The question here is which strain along [100] under uniaxial stress brings the density of ThGeO4 (I4_1/amd) to 7.280 g/cm³, within 0.006 g/cm³. We answer it with PBEsol calculations in the unnamed code. Results can be obtained for -3, -2, -1 and 0 % and nothing in between.

The search opens at 0 %, with a result of 7.159 g/cm³. With the current value too low, we can use a simple physical fact. Stretching a crystal usually lowers its density. Following this, the search moves to −1 % and obtains 7.201 g/cm³. The last two runs, joined by a straight line, reach the target at roughly −2.9 %. So the next run is at −3 %, the nearest setting available, giving 7.282 g/cm³. With this result inside the tolerance, the search is complete after three runs.